The task is to find the pressure at which RbLiMgF4 (P4/mmm) has a minimum direct gap of 6.635 eV, to within 0.020 eV, using calculations with r2SCAN in Quantum ESPRESSO. The structures entering these calculations come from an earlier relaxation with PBEsol. Only 0, 2, 4 and 8 GPa are available as settings for the runs, and any answer must be chosen from among them.

At 0 GPa, where we start, the calculation gives 6.412 eV. Run one took an extreme setting and fell short. Settings on one side are all that is left. Trying 2 GPa gives 6.570 eV. We are closer now, but not yet there, so we continue in the same direction to 4 GPa and obtain 6.632 eV. The result is within the accepted tolerance, so we can stop.